Question for this entry: at which pressure does the volume per atom of Zn4TeSe2S (Pmm2) come to 22.12 Å³ (within 0.06 Å³)? I answer it with PBEsol runs in Quantum ESPRESSO. My runs have to be done at one of 0, 1, 2 and 4 GPa.

The first run, at 0 GPa, gives 22.76 Å³. So far the result is too high. I know that pressure lowers the volume per atom, so the next setting to try was 1 GPa. It gave 22.41 Å³.

By a straight line through the last two results, the target lies at about 1.8 GPa. I ran the nearest setting, 2 GPa, and got 22.10 Å³. Close enough to 22.12 Å³. Search done.